We seek, among 13 crystals that contain aluminium, a crystal whose formation energy equals −0.67 eV/atom to within 0.09 eV/atom, calculating the formation energy of each candidate in turn with SevenNet 0.13.0 using SevenNet-l3i5+D3(BJ). Previous calculations have established the volume per atom for each candidate, and the table that follows gathers these results.

| candidate | structure | volume per atom (Å³) |
|---|---|---|
| Sc4AlN5 | I4/mmm | 10.72 |
| AlBPN | R3m | 11.14 |
| Y2Sc3AlN6 | Cm | 11.94 |
| Y3AlGa3InN8 | C222 | 11.81 |
| La2ScAlS6 | P4/mmm | 21.23 |
| Ga3AlN4 | Cm | 11.21 |
| BaZrAl2O6 | R32 | 10.88 |
| Al2Cd2Se5 | P-3m1 | 24.34 |
| ScAl2GaN4 | P4mm | 9.38 |
| NbAlO4 | P-4m2 | 9.97 |
| ScAlO3 | R3m | 10.43 |
| La2ScAlSe6 | P4/mmm | 24.53 |
| Al4TeSe2S | P3m1 | 25.96 |

Since earlier results for crystals that contain aluminium show that those with a larger volume per atom mostly have a higher formation energy, the volume per atom of each candidate offered a guide to where its formation energy would lie.

The first calculation, for ScAl2GaN4, returns −1.20 eV/atom.

Because the last value is too low, Y2Sc3AlN6 is chosen next for its larger volume per atom of 11.94 Å³, yielding −1.78 eV/atom.

That Y2Sc3AlN6 moves the result away from the target shows the limits of the rule of thumb, since the volume per atom is not all that counts. Since the target is undershot, the next candidate is La2ScAlS6, whose volume per atom is larger at 21.23 Å³, and it returns −1.76 eV/atom.

The value lies below the target, which points to a candidate whose volume per atom is larger. For La2ScAlSe6, with 24.53 Å³, the result is −1.39 eV/atom.

Too low a result leads next to Al4TeSe2S, whose volume per atom of 25.96 Å³ is larger, and the calculation gives −0.59 eV/atom.

The crystal thus satisfies the requirement, and the search concluded after five runs.